For La2Ti2O7 (Fd-3m), I searched for the biaxial strain in the (001) plane that gives a volume per atom of 12.747 Å³ within 0.020 Å³, using calculations with r2SCAN in the unnamed code. Runs were possible only at -1, 0, +1 and +2 %, so I had to choose from these values.

For a starting point I chose 0 %. This gave 12.884 Å³. Because stretching a crystal usually gives it more volume, and my value was too high, I tried -1 % next and obtained 12.739 Å³.

Because this result is within the tolerance of the target, I did not need any further runs. From an interpolation between the runs, 12.747 Å³ itself would be reached at about -0.94 %.